Setting the mean nearest-neighbour distance of HfTa3C4 (Pm-3m) by pressure

For HfTa3C4 (Pm-3m), we look for the pressure that brings the mean nearest-neighbour distance to 2.267 Å, to within 0.001 Å, using RPBE calculations in VASP. For this, the options are 0, 2.5, 5 and 7.5 GPa, with nothing outside that list.

The search opens with a run at 2.5 GPa. The result is 2.261 Å. 0 GPa comes next, because the value is too low and pressure usually brings the atoms closer together. This run gives 2.268 Å.

That is within tolerance of the target, so the search stops here after two runs. For exactly 2.267 Å, interpolating between the runs gives a setting of about 0.36 GPa.